The question here is which of 13 films with (100) faces has an ionisation energy of 4.673 eV, within 0.100 eV. The ionisation energy is calculated one candidate at a time with PW91 in VASP. The crystal structures used here had been relaxed beforehand with PBE.

The table below gives the band gap of the candidates, as obtained in earlier calculations.

```
candidate       crystal structure             film  band gap (eV)
ScSnSe2I(100)               I-4m2            9.0 Å          1.393
Ga2O3(100)                   C2/m            6.1 Å          2.049
BiSbSe3(100)                 Pnma           11.6 Å          0.956
CdSO4(100)                 Pmn2_1            6.6 Å          2.918
Si3GeC2(100)                   C2           10.2 Å          0.213
In3Cu5O4(100)                  P2            4.5 Å          0.455
GaAlAs2(100)               Pmn2_1            8.1 Å          1.549
Pb5Te2Se3(100)               C2/m            6.5 Å          0.358
Sc5AlN6(100)                 C2/m            6.7 Å          0.468
SiGe5(100)                   Imm2  8.1 Å, H-capped          1.019
LaAlO3(100)                I4/mcm           10.8 Å          3.756
LaTi2TaO8(100)              I-4m2            7.1 Å          3.095
Cs2Se3(100)                Cmc2_1           12.2 Å          0.902
```

Since earlier results for films with (100) faces show that a larger band gap mostly goes with a higher ionisation energy, the band gap serves as a guide in this search.

We start with GaAlAs2(100), which gives 5.408 eV.

To bring the value down, we go to a smaller band gap. The candidate Cs2Se3(100), at 0.902 eV, gives 4.466 eV.

A straight line through the last two results places the target at a band gap of about 1.044 eV. The closest remaining candidate is SiGe5(100) (1.019 eV), which gives 4.596 eV.

Since this is within the tolerance of the target, no further crystals need to be examined.